Runs with PBEsol in VASP 6.6.1 determine at which biaxial strain in the (110) plane the volume per atom of Bi2SeO2 (I4/mmm) comes to 18.56 Å³, within 0.05 Å³. Calculations can be run at 0, +1.2, +2.4 and +3.6 % only.

The first run, at 0 %, gives 18.23 Å³.

The value so far is too low. Since stretching a crystal usually gives it more volume, the next run uses +2.4 %, which gives 18.87 Å³.

A straight line through the last two runs reaches the target at about +1.2 %. The nearest available setting, +1.2 %, gives 18.55 Å³.

That meets the target: +1.2 %, with 18.55 Å³.